We searched among 9 crystals with the rock-salt structure for one with a maximum zone-centre phonon frequency without LO shift of 255.8 cm⁻¹, within 10.0 cm⁻¹, calculating the maximum zone-centre phonon frequency without LO shift with LAK in VASP 6.6.1 for one candidate at a time.

For each candidate, the volume per atom obtained in earlier calculations is given in the table below.

| candidate | volume per atom (Å³) |
|---|---|
| CdO | 13.702 |
| YTe | 30.506 |
| TaN | 10.930 |
| LaTe | 35.940 |
| TiN | 9.759 |
| CsI | 58.349 |
| CsCl | 42.208 |
| InN | 13.039 |
| NbN | 11.046 |

Among crystals with the rock-salt structure, earlier results indicate that a larger volume per atom is mostly accompanied by a lower maximum zone-centre phonon frequency without LO shift. This relation was used to select the next candidate.

The first candidate, CsCl, gives a maximum zone-centre phonon frequency without LO shift of 115.6 cm⁻¹. This is below the target, so we turned to a crystal with a smaller volume per atom, namely YTe (30.506 Å³), which gives 162.3 cm⁻¹. The value falls short of the target, and we therefore selected CdO, whose volume per atom of 13.702 Å³ is smaller. Its calculation gives 263.0 cm⁻¹. Its value matches the target of 255.8 cm⁻¹ within the tolerance, so this is the crystal that was sought.